The question here is at which strain along [100] under uniaxial stress the volume per atom of NbMnNiIr (Pmm2) comes within 0.01 Å³ of 14.27 Å³. I answered it with MACE-MPA-0 calculations in MACE. I can only run the calculation at the following settings: -1, -0.5, 0, +0.5 and +1 %.

I started at 0 %, which gives 14.30 Å³. So far the value is too high. Since stretching a crystal usually gives it more volume, I moved to -1 %, which gives 14.24 Å³. Taking the last two runs and joining them by a straight line gives about -0.50 % for the target. Running -0.5 %, the closest available, gives 14.27 Å³. That result lies close enough to the target of 14.27 Å³, and the search stops after three runs.

The following table repeats each run described above, in the sequence in which it was made.

\begin{tabular}{lr}
\hline
strain (\%) & volume per atom (Å³) \\
\hline
0 & 14.30 \\
-1 & 14.24 \\
-0.5 & 14.27 \\
\hline
\end{tabular}